**Identification of a crystal with a specified longitudinal speed of sound among crystals that contain ruthenium**

The aim is to identify which of 10 crystals that contain ruthenium has a longitudinal speed of sound of 4.76 km/s, within 0.04 km/s. The longitudinal speed of sound is calculated for one candidate at a time with PBE in VASP.

The mean atomic mass is known for all candidates, as shown in the table.

```
candidate     structure  mean atomic mass (u)
RuMoSi     half-Heusler                 75.03
ScAl2Ru3          P-3m1                 67.02
Al4Co3Ru          Im-3m                 48.22
NbRu3        Cu3Au type                 99.03
ZrPtRuSi2         I-4m2                 88.71
CuRu3            P4/mmm                 91.69
Ru2SiAs         Heusler                 76.29
RuAs2              Pnnm                 83.64
Al4CoRu3          Im-3m                 58.76
PtRuSiGe           P2_1                 99.22
```

For crystals that contain ruthenium, earlier results indicate that the longitudinal speed of sound is mostly lower where the mean atomic mass is higher. The candidates are chosen on this basis.

Al4Co3Ru was calculated first and yielded 7.28 km/s. As the last result is too high, PtRuSiGe, with a higher mean atomic mass (99.22 u), was calculated next and gave 4.78 km/s. The search concludes with PtRuSiGe, for which 4.78 km/s is obtained, within tolerance of the target.